Using PBE in GPAW, we calculate the band gap of 12 crystals that contain selenium one by one until one reaches 0.522 eV within 0.050 eV. The structures come from a prior relaxation with r2SCAN. The known mean atomic mass of all candidates appears in the table below.

| candidate | mean atomic mass (u) |
|---|---|
| Zn6TeSe3S2 (P2) | 68.41 |
| IrSe2 (rutile) | 116.72 |
| MgCdHg8Se10 (P3m1) | 126.56 |
| Cd5Te3Se2 (Cm) | 110.28 |
| HgSe (zinc blende) | 139.78 |
| MgZn2Se3 (Imm2) | 65.33 |
| Zr3HfSe8 (Amm2) | 90.33 |
| ZrSe2 (P2_1/c) | 83.06 |
| Zn3Cd3SeS5 (P3m1) | 64.39 |
| Bi2Se3 (Pnma) | 130.97 |
| HfSn3Se4S4 (R3m) | 81.56 |
| Zn3Hg3Te5Se (P3m1) | 126.24 |

The choice follows a trend in earlier results for crystals that contain selenium: a higher mean atomic mass usually comes with a smaller band gap.

1. The first candidate is IrSe2, and its band gap comes out as 0.000 eV.
2. The value falls short, so we move to Zr3HfSe8, with a lower mean atomic mass of 90.33 u. It returns 0.379 eV.
3. A linear estimate from the last two results suggests a mean atomic mass of about 80.37 u. Among those left, HfSn3Se4S4 is closest with 81.56 u. Its result is 0.273 eV.
4. With HfSn3Se4S4, the value moves away from the target despite the rule of thumb. The mean atomic mass is thus not the only factor, and we go on. Since the value lies below the target, we choose a lower mean atomic mass and calculate Zn6TeSe3S2 (68.41 u), which gives 0.477 eV.

With this result the search finds its crystal and stops after four runs.